For Al2O3 (C2/m), the share of Al replaced by Ge was sought at which the lattice parameter c equalled 5.97 Å to within 0.01 Å. The lattice parameter c was calculated with PBE using the unnamed plane-wave code. Only the settings 0, 8.33, 12.5 and 25 % were accessible to the calculations.

The initial setting was 12.5 %, for which 5.85 Å was obtained. The result fell short of the target. With only one run, the direction of change was not yet known, so a further run was made at 8.33 %, which gave 5.79 Å. A linear estimate put the target at approximately 20.8 %. The closest setting that could be used was 25 %, where the result was 5.97 Å. The search was completed at 25 %, where the value of 5.97 Å met the target.